The workflow varies the biaxial strain in the (001) plane for SrH2 (Pnma). It stops when the calculated density is within 0.010 g/cm³ of 3.472 g/cm³. All runs use PBE in VASP 6.6.1. Runs are possible only at the following settings: -3.6, -2.4, -1.2 and 0 %.

The first run is at 0 %. It gives 3.319 g/cm³. The current value is too low. It is known that stretching a crystal usually lowers its density. The search therefore moves to -2.4 %, which gives 3.433 g/cm³. A linear estimate from the last two runs puts the target near -3.2 %. The closest setting that can be used is -3.6 %. It gives 3.493 g/cm³. The search ends without a match. The settings -3.6 % and -2.4 % are adjacent, and their results bracket the target of 3.472 g/cm³. Neither is close enough. The nearest result is 3.493 g/cm³, from -3.6 %. Interpolating linearly between them gives about -3.2 %.

All runs from this workflow are collected in the following table. They appear in the order of execution.

| strain (%) | density (g/cm³) |
|---|---|
| 0 | 3.319 |
| -2.4 | 3.433 |
| -3.6 | 3.493 |